Here is how I searched 9 crystals of space group C2 for a mean nearest-neighbour distance of 2.45 Å, within 0.02 Å. The runs used PBEsol+D3 in SIESTA 5.4.2, one candidate at a time.

Each candidate's mean atomic mass was already available:

| candidate | mean atomic mass (u) |
|---|---|
| AlIn3Hg2Te8 | 128 |
| Zn4Ge2SnPbAs8 | 83 |
| GeSnTe2S2 | 85 |
| AlIn4SbAs2P2 | 82 |
| K2Ag2SiGeO6 | 41 |
| Zn2GePbAs4 | 89 |
| GaAg2BTe2Se2 | 89 |
| Li6HS2I | 23 |
| Al3InHg2Te8 | 116 |

Earlier results for crystals of space group C2 show that those with a higher mean atomic mass mostly have a larger mean nearest-neighbour distance. I used that to pick the next candidate. First up was Al3InHg2Te8. The result was 2.67 Å. The value was too high, so the next candidate needed a lower mean atomic mass. GeSnTe2S2 has 85 u. Its result was 2.42 Å. Too low. Next was Zn2GePbAs4, with a higher mean atomic mass of 89 u. The result was 2.46 Å. This one fits, so I stopped here.